Aim of these runs: find the strain along [010] under uniaxial stress at which the mean nearest-neighbour distance of GeSnO4 (Cmmm) comes to 1.9487 Å within 0.0004 Å. Method: PBE, program: VASP. I can only run the calculations at -1.5, -0.75, 0, +0.75 and +1.5 %.

The first setting I try is 0 %. Result: 1.9515 Å.
Stretching a crystal usually moves its atoms apart. With the current value too high, that points me to -0.75 %, and the run there gives 1.9495 Å.
Closer, but not there yet. I go on to -1.5 %, which gives 1.9474 Å.
Between -1.5 % and -0.75 % there is no further setting to try. Their results bracket 1.9487 Å, but neither falls within the tolerance. I note -0.75 % as the closest, with 1.9495 Å, and a linear estimate of about -1.04 % for where 1.9487 Å would be reached.